## Search among crystals that contain strontium for a target minimum direct gap

Among 12 crystals that contain strontium, the search looks for a minimum direct gap of 2.783 eV, allowing 0.100 eV. Each candidate is calculated separately with r2SCAN+D4 in the unnamed code. Candidates, with their mean atomic mass as already known:

| candidate | structure | mean atomic mass (u) |
|---|---|---|
| SrZn2O3 | Immm | 44.4 |
| BaSrCu2S2F2 | P4mm | 56.8 |
| SrCd2O3 | Immm | 60.1 |
| SrCu2O2 | I4_1/amd | 49.3 |
| Sr3Al2O6 | I4/mmm | 37.5 |
| SrMg2O3 | Immm | 30.7 |
| Sr2NF | Fd-3m | 52.1 |
| SrZnO2 | Pnma | 46.2 |
| SrBiIO2 | Cmcm | 91.1 |
| SrZnCdAs2 | P3m1 | 83.1 |
| SrCa2O3 | Immm | 36.0 |
| Sr3SiO | Pnma | 61.4 |

The search is guided by earlier results for crystals that contain strontium, in which a higher mean atomic mass mostly came with a smaller minimum direct gap.

1. For SrCd2O3, the first candidate, the minimum direct gap is 1.160 eV.
2. Since the value is below the target, the search moves to a lower mean atomic mass. Sr3Al2O6, at 37.5 u, yields 2.783 eV.

The crystal meets the criterion, so no further candidate is needed. Total: two runs.